## Selecting from crystals with the bcc structure by Fermi velocity

We seek, among 10 crystals with the bcc structure, one with a Fermi velocity of 3.3 ×10⁵ m/s (tolerance 0.4 ×10⁵ m/s). Candidates are calculated one by one with revPBE in GPAW 26.7.0. We begin with the mean nearest-neighbour distance of each candidate, known from earlier calculations.

| candidate | mean nearest-neighbour distance (Å) |
|---|---|
| Ru | 2.6530 |
| W | 2.7639 |
| Mo | 2.7442 |
| Al | 2.8143 |
| Nb | 2.8757 |
| Ta | 2.8888 |
| Pt | 2.7489 |
| Sb | 3.2889 |
| Co | 2.4553 |
| Fe | 2.4763 |

Among crystals with the bcc structure, a larger mean nearest-neighbour distance has mostly gone with a higher Fermi velocity in earlier results, and we use this to choose.

Candidate 1 is Ta, with a Fermi velocity of 5.8 ×10⁵ m/s. Since the value exceeds the target, we choose a smaller mean nearest-neighbour distance: Pt (2.7489 Å), which gives 6.6 ×10⁵ m/s. Contrary to the rule of thumb, Pt took the result further from the target. The mean nearest-neighbour distance alone does not decide the matter, and we go on. Since the value exceeds the target, we choose a smaller mean nearest-neighbour distance: Fe (2.4763 Å), which gives 3.8 ×10⁵ m/s. The result is too high, so a crystal with a smaller mean nearest-neighbour distance comes next: Co, with a mean nearest-neighbour distance of 2.4553 Å. It gives 3.3 ×10⁵ m/s. We have found the crystal matching 3.3 ×10⁵ m/s, after four runs.